Strain along [110] under uniaxial stress as a handle on the band gap of BP (zinc blende)

The task is to find the strain along [110] under uniaxial stress that brings the band gap of BP (zinc blende) to 1.642 eV, within 0.020 eV, using HSE06@PBE in GPAW. One thing to keep in mind is that the structures were relaxed beforehand with a different method, PBE. The runs available to us cover -3, -2, -1 and 0 %, and nothing in between.

We start at 0 % and get 1.992 eV. Look at where we started: an end of the range, and the value was already too high. Only one direction is left, so we go to -1 %, which gives 1.881 eV.

Put a straight line through the last two results and it crosses the target around -3.2 %. The closest setting on offer is -3 %, which gives 1.631 eV. Here the result is inside the tolerance, and the search is done after three runs.